The aim is to find the pressure at which Ba2SrO3 (P-3m1) has a band gap of 2.47 eV within 0.01 eV, using PBE calculations in FLEUR. Runs are available only at 0, 1, 2, 3 and 4 GPa.

We begin at 4 GPa and obtain 2.37 eV.

A run at one limit of the range gave a value that is too low. The search can only move inward from there. Next comes 3 GPa, with a result of 2.40 eV.

A linear estimate from the last two runs puts the target near 0.7 GPa. The closest setting available is 1 GPa, and it yields 2.47 eV.

The search is complete after three runs, since this value is within the tolerance.